The question is which of 8 elemental crystals has a maximum zone-centre phonon frequency without LO shift of 466.74 cm⁻¹, within 10.00 cm⁻¹. The maximum zone-centre phonon frequency without LO shift is calculated with RPBE in SIESTA, one candidate at a time. Earlier calculations give the mean nearest-neighbour distance of each candidate, as listed in the table below.

```
candidate  structure  mean nearest-neighbour distance (Å)
Ti               hcp                                2.913
Zr               hcp                                3.216
Si           diamond                                2.384
Ru               hcp                                2.676
Al               hcp                                2.845
Ir               hcp                                2.749
Li               hcp                                3.074
Pd               hcp                                2.804
```

The choice is guided by earlier results for elemental crystals, in which the maximum zone-centre phonon frequency without LO shift mostly falls as the mean nearest-neighbour distance rises.

The calculation for Ir, the first candidate, yields a maximum zone-centre phonon frequency without LO shift of 189.22 cm⁻¹. Since the result lies below the target, the next candidate should have a smaller mean nearest-neighbour distance. The crystal Si (diamond), with 2.384 Å, gives 512.38 cm⁻¹. That is too high, so a crystal with a larger mean nearest-neighbour distance is chosen next: Ru, whose mean nearest-neighbour distance is 2.676 Å. It gives 240.21 cm⁻¹. After three runs, the closest result remains that of Si (diamond), at 512.38 cm⁻¹. The search rule and the values obtained so far indicate that the wanted crystal has a mean nearest-neighbour distance between 2.384 Å and 2.676 Å, and as no untried candidate lies in that range, the search ends without a match.